At which biaxial strain in the (001) plane does the volume per atom of MnAlInNi (P4/mmm) come to 14.586 Å³, to within 0.020 Å³? We answer this question with PBE calculations in VASP. Calculations are available only at the following settings: 0, +1, +2 and +3 %.

Starting at +2 %, we obtain 14.814 Å³. We know from physics that stretching a crystal usually gives it more volume. With the present value too high, the appropriate next setting is 0 %, and the calculation there gives 14.582 Å³. This lies within the tolerance of the target, and the search ends here after two runs.